Question: at which biaxial strain in its plane does the electron affinity of PtSeS (single layer) reach 4.741 eV, within 0.010 eV? Calculations with LDA in GPAW answer it. Before these calculations, all structures had been relaxed with r2SCAN. Runs are available only at -3, -1.5, 0, +1.5 and +3 %.

Run 1 at 0 % gives 4.665 eV. This is below the target. To find the direction, a second run is made at +1.5 %. It gives 4.738 eV. This meets the target of 4.741 eV. No further runs.